**Finding the strain along [0001] under uniaxial stress that gives NbAl10W (R-3) a wanted transverse strain**

For NbAl10W (R-3), the transverse strain is to be brought to 0.45 %, within 0.05 %, by choosing the strain along [0001] under uniaxial stress. Calculations with r2SCAN in VASP at different settings settle the question. Calculations are available only at -2, -1, +1 and +2 %, so the answer has to be chosen from among these settings.

At +2 %, the first run gives a value of -0.46 %. As the value we have is too low, we use the fact that a crystal that is stretched in one direction usually shrinks across it to decide where to go next. This points to +1 %, for which the calculation gives -0.25 %. On a straight line through the last two points, the target lies at about -2.3 %. The closest setting we can use is -2 %, and there the result is 0.47 %. The result agrees with 0.45 % to within the tolerance, and no further runs are needed.